**Adjusting the pressure to set the lattice parameter a of Ca2CuSbO4 (P4/mmm)**

We sought the pressure at which Ca2CuSbO4 (P4/mmm) had a lattice parameter a of 4.06 Å, within 0.01 Å, and answered the question with PBE in VASP. Only the settings 0, 5, 10, 15 and 20 GPa were open to calculation.

The value obtained in the first run, at 0 GPa, was 4.17 Å. The current result was too high. As pressure usually shortens the lattice parameters, the setting was moved to 10 GPa, where the value came out at 4.10 Å. The last two runs, joined by a straight line, pointed to about 15.7 GPa. The next run was therefore made at 15 GPa, the nearest setting available, and gave 4.07 Å. This result met the target of 4.06 Å within the tolerance, which ended the search after three runs.

The entries in the table below follow the sequence in which the calculations were performed.

| pressure (GPa) | a (Å) |
|---|---|
| 0 | 4.17 |
| 10 | 4.10 |
| 15 | 4.07 |